## Adjusting biaxial strain in the (001) plane to reach a set volume per atom for SiGe2SnO8 (Pmmm)

Aim: find the biaxial strain in the (001) plane at which SiGe2SnO8 (Pmmm) has a volume per atom of 9.912 Å³, within 0.030 Å³. Calculations with PBE in Quantum ESPRESSO. Runs can be set up at -1.5, -0.75, 0, +0.75 and +1.5 %. Intermediate settings are not possible.

First run at +1.5 %: 10.310 Å³. Value too high at this point. Because stretching a crystal usually gives it more volume, the correction points toward +0.75 %. Run at +0.75 %: 10.175 Å³.

The last two runs, joined by a straight line, put the target near -0.71 %. At -0.75 %, the nearest setting, the result is 9.909 Å³. The run at -0.75 % gives 9.909 Å³, which meets the target. Runs made: three runs.